### A target electron affinity among films that contain lead

The goal is to find, among 10 films that contain lead, a crystal whose electron affinity is 3.51 eV to within 0.03 eV. The electron affinity was computed with LDA in GPAW 26.7.0, candidate by candidate. The structures themselves come from an earlier relaxation with r2SCAN, not with the method used here. Here is the band gap for each candidate, taken from earlier calculations:

```json
[
  {"candidate": "PbTe(110)", "crystal structure": "rock salt", "film": "13.7 Å", "band gap (eV)": 0.7},
  {"candidate": "Pb4Te2SeS(010)", "crystal structure": "C2/m", "film": "4.4 Å", "band gap (eV)": 1.4},
  {"candidate": "PbF2(010)", "crystal structure": "Pnma", "film": "9.6 Å", "band gap (eV)": 4.1},
  {"candidate": "SnPbTeS(100)", "crystal structure": "Pmmn", "film": "8.7 Å", "band gap (eV)": 0.5},
  {"candidate": "PbSe(001)", "crystal structure": "rock salt", "film": "12.5 Å", "band gap (eV)": 1.0},
  {"candidate": "MgPbS2(010)", "crystal structure": "Pmmn", "film": "17.1 Å", "band gap (eV)": 1.3},
  {"candidate": "PbS(110)", "crystal structure": "rock salt", "film": "8.3 Å", "band gap (eV)": 1.2},
  {"candidate": "CdPbTeS(11-20)", "crystal structure": "R3m", "film": "8.4 Å", "band gap (eV)": 1.1},
  {"candidate": "CdPbSeS(10-10)", "crystal structure": "P6_3mc", "film": "10.7 Å", "band gap (eV)": 1.3},
  {"candidate": "SnPbTe2(110)", "crystal structure": "P4/mmm", "film": "12.7 Å", "band gap (eV)": 0.7}
]
```

For films that contain lead, earlier results suggest that those with a larger band gap mostly have a smaller electron affinity. That helps narrow down which candidate to try.

SnPbTeS(100) comes first, at 4.02 eV. Too high. Moving to a larger band gap, the next candidate is MgPbS2(010) (1.3 eV), which gives 3.49 eV. This crystal fits 3.51 eV, which means the search is over after two runs.